The question here is at which strain along [001] under uniaxial stress the volume per atom of AlIn3P4 (Cm) comes within 0.007 Å³ of 24.385 Å³. I answered it with CHGNet 0.3.0 calculations in the chgnet package. Only the settings -2.4, -1.6, -0.8 and 0 % are open to calculation here.

At 0 %, the first run gives 24.517 Å³. The current value is too high. From physics, stretching a crystal usually gives it more volume. The next setting is therefore -0.8 %, and there the value is 24.481 Å³. Drawing a straight line through the last two points puts the target at about -2.93 %. At -2.4 %, the closest available setting, the result is 24.381 Å³. I accepted this value, since it lies within the tolerance, and made no further runs.